## Setting the volume per atom of YRh3C (Pm-3m) by adjusting the strain along [111] under uniaxial stress

Problem: at which strain along [111] under uniaxial stress does the volume per atom of YRh3C (Pm-3m) reach 14.080 Å³, within 0.010 Å³? I answer this with PBEsol calculations in VASP 6.6.1. The settings available to me are -1.5, 0, +1.5 and +3 %, and nothing in between.

I start at +3 %, which gives 14.162 Å³. With the value too high, I use the fact that stretching a crystal usually gives it more volume and pick +1.5 % next. This gives 14.080 Å³. That is close enough to the target of 14.080 Å³, and I stop.